The aim is to find, among 10 crystals that contain sulfur, a crystal whose volume per atom is 18.300 Å³ within 0.300 Å³. Each candidate is calculated in turn with PBEsol in VASP.

The table gives the known mean atomic mass for every candidate.

```
candidate          mean atomic mass (u)
Mg3SeS2 (Immm)                    36.00
Mg2ScCuS4 (Amm2)                  35.67
Co2PdS4 (spinel)                  50.36
TiSn3Te4S4 (C2/m)                 86.89
Ag5BiS4Cl2 (Amm2)                 78.96
TiSeS (Imma)                      52.97
Y2AsPS8 (I-4m2)                   45.02
MoS2O9 (Cmmm)                     25.34
BaTiSO2 (Pmm2)                    49.85
GaAgSeS (Pm)                      72.16
```

Earlier results for crystals that contain sulfur show that those with a higher mean atomic mass mostly have a larger volume per atom. This guides the choice among the candidates.

1. Starting with TiSeS, the result is 19.789 Å³.
2. This result is too high, so the next candidate should have a lower mean atomic mass. It is Y2AsPS8, with a mean atomic mass of 45.02 u, and gives 23.515 Å³.
3. The rule of thumb fails for Y2AsPS8, whose result moved away from the target. The mean atomic mass does not account for everything. Since the value is too high, MoS2O9 is taken next for its lower mean atomic mass of 25.34 u. The result is 11.380 Å³.
4. A linear estimate from the last two results places the target near a mean atomic mass of 36.56 u. The closest remaining candidate is Mg3SeS2, at 36.00 u, which gives 18.297 Å³.

Mg3SeS2 meets the target with 18.297 Å³ after four runs.